**Screening of crystals that contain sodium for a chosen mean nearest-neighbour distance**

I wanted to find which of 12 crystals that contain sodium has a mean nearest-neighbour distance of 2.493 Å, within 0.050 Å, calculating the mean nearest-neighbour distance for one candidate at a time with SevenNet-l3i5+D3(BJ) in SevenNet. Known mean atomic mass of the candidates:

| candidate | structure | mean atomic mass (u) |
|---|---|---|
| NaNO3 | R-3c | 17 |
| Na3AgO | Pm-3m | 39 |
| NaMgBO3 | C2/c | 18 |
| RbNaH2O2 | Pm | 24 |
| Na3Li3CdBr8 | C2/m | 56 |
| NaZnP | P4/nmm | 40 |
| Na3Ag2Cl5 | C2/m | 46 |
| NaAlS2 | I4_1/amd | 29 |
| Na2InH4ClO4 | P4/nmm | 22 |
| Na2HfZnO4 | C2/m | 44 |
| NaN3 | P4/mmm | 16 |
| NaLiTaNbO6 | R3 | 40 |

I guide the choice by a trend seen in earlier results for crystals that contain sodium: those with a higher mean atomic mass mostly have a larger mean nearest-neighbour distance.

My first calculation was for NaN3. It gave 1.557 Å. Since the value falls short of the target, I took Na3AgO, whose mean atomic mass is higher at 39 u. The result was 2.518 Å. With this result inside the tolerance, I have found the crystal, after two runs.